The task is to find the biaxial strain in the (001) plane at which K2PtBr6 (P4/mnc) has a minimum direct gap of 1.31 eV, to within 0.01 eV. The minimum direct gap is calculated with PBEsol in GPAW 26.7.0. We are restricted to runs at 0, +0.75, +1.5 and +2.25 %.

The search begins with a run at 0 %, which gives 1.34 eV.

Next comes +0.75 %, which gives 1.31 eV. It is chosen because the first run, made at the extreme setting, gave a value that was too high, so only settings on the opposite side are left to try. That result is close enough to 1.31 eV, and the search stops after two runs.